At which pressure does the lattice parameter a of TaMo7 (C2/m) reach 5.420 Å, within 0.005 Å? We answer this with PBE calculations in SIESTA 5.4.2. Settings available for runs: 0, 4, 8 and 16 GPa. Intermediate values are not covered.

At 0 GPa, the calculation gives 5.522 Å. Pressure usually shortens the lattice parameters. With the value so far too high, the search continues at 8 GPa, which yields 5.469 Å. The last two runs, joined by a straight line, point to about 15.4 GPa. The closest setting we can use is 16 GPa, giving 5.421 Å. This meets the target of 5.420 Å within tolerance, and the search ends after three runs in total.